### Searching crystals that contain thallium for a given effective electron mass

Which of 10 crystals that contain thallium has an effective electron mass of 0.49 mₑ, within 0.02 mₑ? We calculate the effective electron mass with AM05 in SIESTA, one candidate at a time.

The following table gives, for every candidate, the band gap known from earlier calculations.

```
candidate,structure,band gap (eV)
SrTlI3,Cmcm,3.357
TiTlAsSe5,P-1,0.639
SrTl2PbI6,C2/m,2.344
CsTl3Pb4Br12,Pm,2.661
KTlSnF6,P3m1,4.295
Tl2BiAsCl8,Immm,1.262
TlPbI3,Cmcm,2.019
Cs3TlPb4Br12,Pm,2.781
CsTlPb2Br6,Pmn2_1,2.742
TlBiTeSe,C2/m,0.347
```

For crystals that contain thallium, previous results indicate that band gap and effective electron mass mostly rise together, so that a larger band gap points to a larger effective electron mass. This serves as a guide in the search. For KTlSnF6, our first candidate, the calculation yields 1.27 mₑ. The value lies above the target. We therefore choose Tl2BiAsCl8, with a smaller band gap of 1.262 eV, and obtain 0.48 mₑ. The result meets the target of 0.49 mₑ, so this crystal is the one sought.